Among 9 crystals of two elements, a crystal is sought with a density of 3.7 g/cm³, within a tolerance of 0.3 g/cm³. The density of each candidate is calculated in turn with PBE, using VASP. The following table lists the candidates together with their known mean atomic mass.

| candidate | mean atomic mass (u) |
|---|---|
| Pb2B (Pnnm) | 141.7 |
| GdN (WC type) | 85.6 |
| BAs5 (P-62m) | 64.2 |
| OsF (rock salt) | 104.6 |
| RuSi6 (Cmmm) | 38.5 |
| SiO2 (I-42d) | 20.0 |
| PbTe2 (fluorite) | 154.1 |
| Na4N (Im-3m) | 21.2 |
| Mg3Se (Immm) | 38.0 |

The choice is guided by a trend in earlier results for crystals of two elements: those with a higher mean atomic mass mostly show a higher density.

1. The search begins with BAs5, whose density is calculated to be 5.8 g/cm³.
2. Since the value exceeds the target, the next candidate should have a lower mean atomic mass. The choice falls on Mg3Se (38.0 u), which gives 2.4 g/cm³.
3. Drawing a straight line through the two most recent results, the target corresponds to a mean atomic mass of approximately 48.0 u. The closest remaining candidate is RuSi6, at 38.5 u, which gives 3.7 g/cm³.

This crystal thus satisfies the criterion, and the search ends here.